### Matching a wanted minimum direct gap across crystals that contain barium

The task: find one of 12 crystals that contain barium whose minimum direct gap is 1.14 eV, within 0.10 eV. We calculate candidates one by one with RPBE in VASP 6.6.1. Before these calculations we relax all structures with PBEsol.

The mean atomic mass needs no new calculation. The table shows it for each candidate.

```
candidate              mean atomic mass (u)
Ba3HfTi2O9 (P4mm)                        55
Ba10P5Br4Cl (R-3m)                       94
BaSrP4O12 (P2/m)                         30
BaSrAs4O12 (P2/m)                        40
Ba10As5Br4Cl (R-3m)                     105
Ba3Nb2PbO9 (P6_3/mmc)                    63
BaIF (P4/nmm)                            94
BaCa2As2 (Cmc2_1)                        73
BaSiN2 (Cmce)                            48
BaSrHfTiO6 (F-43m)                       55
Ba10Br4N5Cl (R-3m)                       90
Ba3ZrTi2O9 (P4mm)                        50
```

Among crystals that contain barium, a higher mean atomic mass mostly goes with a smaller minimum direct gap, as earlier results show. This guides our next pick. Candidate one is Ba10P5Br4Cl. The calculation gives 1.27 eV. We need a lower value, so we move to a higher mean atomic mass. Ba10As5Br4Cl has 105 u and gives 1.19 eV. This is within the tolerance of the target, and the search stops after two runs.